Runs with LDA in PySCF 2.15.1 determine the biaxial strain in the (0001) plane at which WMoSe2S2 (P-6m2) has a band gap of 0.61 eV, within 0.01 eV. Before these calculations, a relaxation with PBE+D3(BJ) fixed the crystal structures. Only the settings -0.75, 0, +0.75 and +1.5 % are available for this search.

The first run, at 0 %, gives 0.79 eV. This is above the target. One run does not show which way to move, so a second run follows at +1.5 %. It gives 0.61 eV. This lies within the tolerance, so the search stops here.